Finding the share of S replaced by Se that gives WS2 (R3m) the wanted Young's modulus

Let's find which share of S replaced by Se brings the Young's modulus of WS2 (R3m) to 102.5 GPa, within 0.8 GPa. The calculations use rev-vdW-DF2 in VASP 6.6.1. Runs exist for 0, 16.7, 50, 83.3 and 100 %. Those are the only settings we can pick from.

Starting at 50 %, the result is 90.5 GPa. We're below the target, and from one run we can't see which way to go. The next run, at 0 %, gives 102.7 GPa. So the result falls within the tolerance, and the search is finished after two runs. If we interpolate between the runs, exactly 102.5 GPa would come at about 0.8 %.